Among 13 crystals of space group P31m, we look for one whose effective hole mass lies within 0.02 mₑ of 0.22 mₑ. The calculations use VASP at the PBEsol level, one candidate at a time.

Values of band gap from earlier calculations are available for all candidates:

| candidate | band gap (eV) |
|---|---|
| Al3GaB2P6 | 0.82 |
| Zn3SeS2 | 1.73 |
| Cd12TeSe2S9 | 0.43 |
| AlGa2In3N6 | 0.55 |
| Mg3Hg3SeS5 | 0.63 |
| Al2GaB3N6 | 3.86 |
| Al3GaB2As6 | 0.53 |
| AlIn3B2Sb3P3 | 0.57 |
| Al3In3SbAs3P2 | 0.72 |
| Al3Ga3SbAs3P2 | 1.10 |
| Si6SnC5 | 0.64 |
| Zn6Se5S | 1.39 |
| Al3GaB2N6 | 3.85 |

The choice of candidate is guided by earlier results for crystals of space group P31m: in these, the band gap and effective hole mass mostly rise together, so a larger band gap points to a larger effective hole mass. For the first candidate, Zn6Se5S, the result is 0.29 mₑ. Too high. The next choice is Al3Ga3SbAs3P2, whose band gap of 1.10 eV is smaller, and it yields 0.23 mₑ. That matches the target within the tolerance, and the search stops.